We look for the biaxial strain in the (100) plane that brings the in-plane stress of GaInSbP (Pmm2) to −2.9 GPa, within 0.3 GPa, calculating each setting with PBE in VASP 6.6.1. Only the settings -2.4, -1.2, +1.2 and +2.4 % are available, so the search is limited to these values.

The first run, at −1.2 %, gives −1.4 GPa. The value so far is too high. Since more stretching needs more tensile stress, we move to −2.4 %, which gives −2.8 GPa. That meets the target: at −2.4 % the value is −2.8 GPa. This took two runs.